**Band gap of NaN3 (R-3m) as a function of biaxial strain in the (0001) plane**

Task: find the biaxial strain in the (0001) plane at which NaN3 (R-3m) has a band gap of 4.33 eV, within 0.01 eV. The runs use r2SCAN+rVV10 in VASP 6.6.1. The available settings are -1.6, -0.8, 0, +0.8 and +1.6 %, and no others.

The calculation at 0 % comes first. It gives 4.37 eV. The result is too high. To find which way to go, the next run is at -0.8 %. It gives 4.33 eV. Result: -0.8 % gives 4.33 eV. This is close enough to 4.33 eV. In total, two runs were made.